# Finding a crystal with a target maximum zone-centre phonon frequency without LO shift among crystals that contain silicon

The aim was to find, among 14 crystals that contain silicon, a crystal whose maximum zone-centre phonon frequency without LO shift is 671.58 cm⁻¹ to within 20.00 cm⁻¹. Each candidate was calculated separately using PBEsol in VASP 6.6.1. The candidates and their known mean atomic masses are as follows.

| candidate | structure | mean atomic mass (u) |
|---|---|---|
| SiGe3 | C2/m | 61.49 |
| Mg4SiGeO8 | P3m1 | 23.28 |
| Nb2Co2SiGe | P-4m2 | 67.40 |
| SiSn3O8 | R-3 | 42.68 |
| Si2SnC3 | I-4m2 | 35.15 |
| SrPd2Si2 | I4/mmm | 71.33 |
| TiSi2C3 | P6_3mc | 23.34 |
| SiSe2 | P4_12_12 | 62.01 |
| MgSiAs2 | P3m1 | 50.56 |
| Si9Ge | I-4 | 32.54 |
| CrMoSiC | R3m | 47.01 |
| Li2HgSiTe4 | I-42m | 94.12 |
| SiGe | Pm | 50.36 |
| TiPdSi | Pnma | 60.79 |

Among crystals that contain silicon, a higher mean atomic mass has generally gone together with a lower maximum zone-centre phonon frequency without LO shift in earlier results. The selection here is guided accordingly.

1. Starting with SiGe3, the result is 458.53 cm⁻¹.
2. The value is too low. Moving to a lower mean atomic mass, the next candidate was Si2SnC3, with 35.15 u, and it gave 793.32 cm⁻¹.
3. A linear estimate from the last two points places the target near a mean atomic mass of 44.73 u. The closest remaining candidate is SiSn3O8, at 42.68 u, which yielded 708.35 cm⁻¹.
4. A linear estimate from the last two results points to a mean atomic mass near 45.94 u. The closest remaining candidate is CrMoSiC, at 47.01 u, which gives 677.33 cm⁻¹.

This crystal is accordingly the one that was being looked for, and no further candidates need to be examined.